# Finding the share of O replaced by N at which AlGaO3 (C2/m) reaches a chosen gap between filled and empty levels

Calculations with PBE in VASP are used to find out which share of O replaced by N brings the gap between filled and empty levels of AlGaO3 (C2/m) to 2.08 eV, to within 0.50 eV. Calculations can only be carried out at the following settings: 0, 5.56, 8.33 and 16.67 %.

At 0 %, the first calculation gives 2.95 eV. Since the first result was too high and it came from the setting at the very end of the range, the search had to move in the only direction left. This led to 8.33 %, which gave 0.38 eV.

With the target between the results for 0 % and 8.33 %, the setting 5.56 % is tried next. It gives 0.51 eV. No setting gives a result within the tolerance. The settings 0 % and 5.56 % are next to each other, and the target of 2.08 eV falls between their results. Of the two, 0 % comes closest with 2.95 eV, and a linear interpolation places the target at roughly 2.0 %.

All of these runs are collected in the following table, in the order they were carried out.

| share replaced (%) | gap between filled and empty levels (eV) |
|---|---|
| 0 | 2.95 |
| 8.33 | 0.38 |
| 5.56 | 0.51 |